## Finding the share of Hf replaced by Zr at which Hf6CN5 (C2/m) reaches a target lattice parameter c

We want a lattice parameter c of 6.4541 Å for Hf6CN5 (C2/m), within 0.0050 Å. The setting to change is the share of Hf replaced by Zr. All runs are PBEsol calculations in VASP. We can only run the calculation at 0, 16.7, 66.7, 83.3 and 100 %. No other settings are available.

The first setting is 100 %. It gives 6.4653 Å. The first run already sat at an end of the range and came out too high. So the search can only move in one direction. We try 83.3 % next. It gives 6.4512 Å. That is within the tolerance, so the search stops here. If we interpolate between the runs, we get 6.4541 Å exactly at about 86.7 %.